Finding a target density among crystals that contain tellurium

The task is to find, among 12 crystals that contain tellurium, one whose density is 5.5 g/cm³ within 0.1 g/cm³. The density comes from rev-vdW-DF2 calculations in VASP 6.6.1, run for one candidate at a time. The mean atomic mass is already known for every candidate and is listed below.

```
candidate,mean atomic mass (u)
AlSb2PTe5 (P-3m1),104.4
HfMoTe4 (P-6m2),130.8
GeBiSbTe4 (P2_1/m),130.5
Ge7SnTe2Se5S (Pm),81.8
GaTlTeSe (Cm),120.2
PbTe (Cmcm),167.4
ScSiTe3 (P-31m),91.2
Sn2TeSe (Amm2),111.0
ZrPdTe4 (P-3m1),118.0
W4Te7Se (Cm),142.3
Zr3Te4 (R-3m),112.0
In2TeSe (P6_3mc),109.1
```

Among crystals that contain tellurium, a higher mean atomic mass has mostly gone with a higher density in earlier results, so the next candidate is chosen accordingly. For GeBiSbTe4, the first candidate, the result is 6.8 g/cm³. To bring the value down, the next candidate has a lower mean atomic mass: In2TeSe (109.1 u). The result is 5.5 g/cm³. That matches the target within the tolerance, so the search stops with this crystal.